We search for the biaxial strain in the (0001) plane that gives GaBP2 (R3m) a mean nearest-neighbour distance of 2.0591 Å within 0.0010 Å. The mean nearest-neighbour distance is calculated with PET-OMAD-S in UPET. Only the settings -2, -1, 0, +1 and +2 % are available for calculation.

Starting at 0 %, the result is 2.0653 Å. The search has so far given a value that is too high. We used the fact that stretching a crystal usually moves its atoms apart to choose the next setting. That setting is -2 %. The result is 2.0530 Å. The last two runs, joined by a straight line, point to about -1.0 %. The closest available setting, -1 %, gives 2.0592 Å. This is within the tolerance. The search is complete.